Search over share of Sr replaced by Ba for a target volume per atom of SrSnO3 (Imma)

Calculations with SevenNet 0.13.0 at the SevenNet-l3i5 level are used to find the share of Sr replaced by Ba at which SrSnO3 (Imma) has a volume per atom of 14.05 Å³ ± 0.05 Å³. The data set contains runs at 0, 25, 75 and 100 % and at no other settings.

The search starts at 0 %, which gives 13.79 Å³.

75 % is run second. The first run used an extreme setting and gave too low a value, which leaves only settings on one side. The value for 75 % is 14.48 Å³.

A straight line through the last two runs reaches the target at about 28 %. The nearest available setting is 25 %, which gives 14.03 Å³.

The result matches 14.05 Å³ within the tolerance. The search ends after three runs.